For Sc2Al2InN5 (R-3m), the biaxial strain in the (0001) plane is sought at which its mean nearest-neighbour distance comes to 2.193 Å, within 0.004 Å, by means of PET-MAD-S 1.6 calculations performed with UPET 0.3.1. Calculations are available only at 0, +1.5, +3 and +4.5 %, so the answer can be given only in terms of these settings.

The first setting tried is 0 %, which gives 2.147 Å. The present value is too low. Given that stretching a crystal usually moves its atoms apart, the appropriate step is towards +3 %, and the run at that setting returned 2.185 Å. Continuing in the same direction, since the last step did not go far enough, the next run at +4.5 % gives 2.205 Å. The search ends without a setting that meets the tolerance. The target of 2.193 Å lies between the results at the neighbouring settings +3 % and +4.5 %, yet neither comes close enough, the nearer being +3 % with 2.185 Å. A straight line between the two results would reach the target at about +3.6 %.